Which of 11 crystals that contain scandium has a band gap of 1.101 eV, within 0.040 eV? The band gap is calculated with rVV10 in Quantum ESPRESSO, one candidate at a time. The table below lists the mean nearest-neighbour distance of each candidate, taken from earlier calculations.

```
candidate    structure  mean nearest-neighbour distance (Å)
Sc2CuAgS4          I-4                               2.4069
ScInGe2S5         P3m1                               2.5730
ScGeSnSbTe5       P3m1                               3.0089
ScInGe2Te5        P3m1                               2.9473
ScSn2SbTe5        P3m1                               3.0508
ScCuS2           I-42d                               2.3802
Sc2Ge2S5         P-3m1                               2.6286
ScPbPI2          P-6m2                               2.9768
Sc2Ge2SeS4        P3m1                               2.6606
Sc3GeSbSe7        P3m1                               2.7388
ScAlN2            R-3m                               2.1415
```

Earlier data on crystals that contain scandium show a tendency that helps here. Those with a larger mean nearest-neighbour distance mostly have a smaller band gap, and the next candidate is chosen accordingly. For ScPbPI2, the first candidate, the calculated band gap is 0.572 eV. That is too low, so the next candidate has a smaller mean nearest-neighbour distance: Sc2Ge2S5, with 2.6286 Å. It gives 1.075 eV. This crystal is the one that was looked for, so the search ends here.